## Which thickness of a film with (0001) faces gives TaSi (P6_3/mmc) the right mean nearest-neighbour distance

The question here is at which thickness of a film with (0001) faces the mean nearest-neighbour distance of TaSi (P6_3/mmc) reaches 2.4852 Å, within 0.0003 Å. We'll answer it with PET-OMat-S calculations in UPET. Keep in mind that the choices are 4.9, 9.8, 14.8 and 19.7 Å. We can't do a run at any other setting.

The first run, at 4.9 Å, gives 2.5411 Å. Here the first run already used the outermost setting and landed too high. With only one side left to try, we take 9.8 Å, and the result is 2.4851 Å. So we're within the tolerance, and that ends the search.